We search 9 crystals of space group P2/m for a band gap of 0.632 eV, within 0.040 eV. Each candidate is calculated in turn with revPBE in Quantum ESPRESSO 7.5. Before these calculations, the structures were relaxed with a different method, PBEsol. The known mean atomic mass of the candidates is as follows.

```
candidate  mean atomic mass (u)
GaInCu2O4                    47
YScGaInN4                    47
Si5Ge                        36
ScInCu2O4                    44
Si5Sn                        43
ZrTi7N8                      34
Ti7MoN8                      34
AlInCu2O4                    42
HfTi7N8                      39
```

In earlier results for crystals of space group P2/m, the mean atomic mass and the band gap mostly rise together. A higher mean atomic mass thus points to a larger band gap. This guides the choice. First comes Si5Sn. Its result is 0.000 eV. This lies below the target. We therefore try GaInCu2O4, whose mean atomic mass is higher, at 47 u. Its result is 0.625 eV. This is the crystal that was looked for. The search took two runs.